### Screening crystals of space group C2/m that contain nitrogen for a target effective hole mass

We ask which of 8 crystals of space group C2/m that contain nitrogen has an effective hole mass of 0.516 mₑ, within 0.004 mₑ, and calculate the effective hole mass one candidate at a time with PBE in Quantum ESPRESSO. The following table collects the band gap of the candidates, taken from earlier calculations.

```
candidate   band gap (eV)
Sc4InN5              0.77
Sc5Ga2N7             0.50
AlGa3In2N6           0.68
YSc2Al2N5            0.65
YAl5N6               1.85
Sc5Al2N7             0.30
MgSnC2N4             0.53
Sc5In2N7             0.70
```

The choice follows a trend in earlier results for crystals of space group C2/m that contain nitrogen: a larger band gap usually comes with a larger effective hole mass. For YSc2Al2N5, the first candidate, we obtain an effective hole mass of 0.423 mₑ. Too low. The next candidate, Sc5In2N7, has a larger band gap (0.70 eV) and yields 0.501 mₑ. The result falls short of the target. We therefore pick Sc4InN5, whose band gap is larger at 0.77 eV, and obtain 0.515 mₑ. This crystal meets 0.516 mₑ, and the search concludes.